CP2K calculations with PBE guide the search. The target is a lattice parameter b of 7.1020 Å for HfRh3Ir3As4 (Amm2), within 0.0100 Å. We vary the share of Rh replaced by Co. The runs exist for 0, 33.3, 66.7 and 100 %, and for no other settings.

The search starts at 0 %, with a result of 7.3062 Å. The first run used a setting at one end of the range and gave a value that is too high. Only settings on one side remain. The next run therefore uses 66.7 %, which gives 7.2371 Å.

We are closer but not there. So we continue to 100 % and get 7.1005 Å. This meets the target of 7.1020 Å. The search ends.